### Biaxial strain in the (110) plane as a control on the volume per atom of MgZn4O5 (I-4m2)

This search targets a volume per atom of 12.549 Å³, within 0.008 Å³, for MgZn4O5 (I-4m2). The variable is the biaxial strain in the (110) plane, and MACE-MPA-0 calculations in MACE 0.3.16 supply each value. Only the settings 0, +1, +2 and +3 % enter the calculations, so the answer must come from among them.

We begin at 0 % and obtain 12.380 Å³. The search now has a value that is too low. Because stretching a crystal usually gives it more volume, it turns to +1 %, and this run produces 12.448 Å³. The last step goes the right way but not far enough, so the next run moves further, to +2 %, and gives 12.503 Å³. Drawing a straight line through the two latest results puts the target near +2.8 %. At +3 %, the closest setting on offer, the result is 12.546 Å³. With this result inside the tolerance, the search concludes.